For CaTiMoO6 (P312), the strain along [0001] under uniaxial stress that brings the density to 4.062 g/cm³ within 0.005 g/cm³ was sought through calculations with PET-MAD-S 1.6 in UPET. No settings other than -2, -1, 0, +1 and +2 % can be used in the calculations.

Initially, a value of 4.114 g/cm³ was obtained at 0 %. The result up to this point was too high. This, together with the fact that stretching a crystal usually lowers its density, led to +2 % being calculated next, and 4.059 g/cm³ was obtained. The target of 4.062 g/cm³ was thus met within the tolerance, and no further runs were made.